**Search among crystals with the half-Heusler structure for a specified minimum optical phonon frequency**

The task is to find, among 9 crystals with the half-Heusler structure, one whose minimum optical phonon frequency equals 119.0 cm⁻¹ within 5.0 cm⁻¹. Each candidate is calculated in turn with SevenNet at the SevenNet-l3i5 level.

The table below lists the candidates together with their bulk modulus, as obtained in earlier calculations.

| candidate | bulk modulus (GPa) |
|---|---|
| VNiSi | 265 |
| TiNiGe | 170 |
| HfCoSi | 132 |
| ThNiSn | 121 |
| AlInAu | 83 |
| AlCoNi | 141 |
| BaHF | 38 |
| RuMoSi | 205 |
| NiPtSi | 164 |

For crystals with the half-Heusler structure, a higher minimum optical phonon frequency has mostly been found together with a higher bulk modulus in earlier results, and candidates are chosen on this basis. For RuMoSi, the first candidate, a minimum optical phonon frequency of 207.5 cm⁻¹ is calculated. Too high a value calls for a lower bulk modulus, and AlInAu, with 83 GPa, is calculated next, yielding 120.5 cm⁻¹. The crystal looked for is thus identified, its result matching the target of 119.0 cm⁻¹.